Which value of the biaxial strain in the (001) plane gives SnO (P4/nmm) the required band gap

Here is a search problem. For SnO (P4/nmm), at which biaxial strain in the (001) plane does the band gap come to 0.459 eV within 0.030 eV? The runs use r2SCAN+rVV10 in VASP. A relaxation with rev-vdW-DF2 provided the crystal structures for these calculations. The available settings are limited to -1.5, 0, +1.5 and +3 %.

The first run, at 0 %, gives 0.228 eV. That is too low. From one run we cannot tell which way to go, so we try +3 % next. It gives 0.688 eV. A linear estimate from the last two runs puts the target at roughly +1.5 %. The nearest setting we can use is +1.5 %, which gives 0.466 eV. That is within the tolerance of the target, so no further runs are needed.